**The biaxial strain in the (0001) plane at which MgZn2CdS4 (P3m1) reaches the wanted maximum zone-centre phonon frequency without LO shift**

To find the biaxial strain in the (0001) plane at which MgZn2CdS4 (P3m1) has a maximum zone-centre phonon frequency without LO shift of 384 cm⁻¹ (within 1 cm⁻¹), I did a series of PBEsol runs with the unnamed code. I should mention that I'm limited to -2, -1, 0, +1 and +2 %, and runs at any other setting aren't possible.

Starting at 0 %, I obtained 378 cm⁻¹.

Since the result is below the target and one run says nothing about the direction, I ran a second calculation at +2 %, which came to 366 cm⁻¹.

A linear estimate from the last two points puts the target at roughly -1.0 %, so the next run was at -1 %, the closest available setting, giving 384 cm⁻¹.

That falls within the tolerance, so no further runs were needed.